In this exercise, we look for the strain along [010] under uniaxial stress at which Na4AgBr2F3 (Immm) has a transverse strain of -0.20 %, to within 0.04 %. The calculations use PBEsol in the unnamed code. The settings you can choose from are -2, -1, +1 and +2 %, and nothing in between can be run.

Starting at +2 %, we obtain -0.37 %. At this point the result is too low, and a crystal that is stretched in one direction usually shrinks across it. The search therefore continues with -1 %, which yields 0.20 %. A linear estimate based on the last two runs points to about +1.1 %. We take the nearest available setting, +1 %, which gives -0.19 %. That meets the target of -0.20 % within the tolerance, and the search ends.

All runs so far are summarised below, listed in the order in which they were made.

```
strain (%),transverse strain (%)
2,-0.37
-1,0.20
1,-0.19
```